### Looking through crystals of three elements for a set minimum direct gap

Which of 12 crystals of three elements has a minimum direct gap of 4.838 eV, within 0.100 eV? The minimum direct gap is calculated with revPBE in GPAW 26.7.0, one candidate at a time. Before these calculations, the structures had already been relaxed with PBE. Before any calculation, the mean atomic mass of every candidate is at hand:

```
candidate,structure,mean atomic mass (u)
MgCd2Se3,P6_3mc,81.01
ZrTiO4,I4_1/amd,33.85
ScIn3O6,R3,48.54
Mn2BiCl,P-6m2,88.58
NaNbO3,P4/mbm,32.78
HfTiO4,P-4m2,48.39
MgSiO3,C2/m,20.08
LuNbO4,P2_1,55.31
K2SnBr6,P4/mnc,75.15
Zr3HfSe8,P-4m2,90.33
ZrTiO4,P2_12_12,33.85
BaTiO3,cubic perovskite,46.64
```

Earlier results for crystals of three elements show a pattern. Those with a higher mean atomic mass mostly have a smaller minimum direct gap. That helps steer the search.

The first candidate is K2SnBr6. Its minimum direct gap comes out at 1.625 eV.

That is too low, so the next candidate should have a lower mean atomic mass. The choice is MgSiO3, whose mean atomic mass is 20.08 u. It gives 4.886 eV.

The result falls within the tolerance. This is the crystal the search set out to find.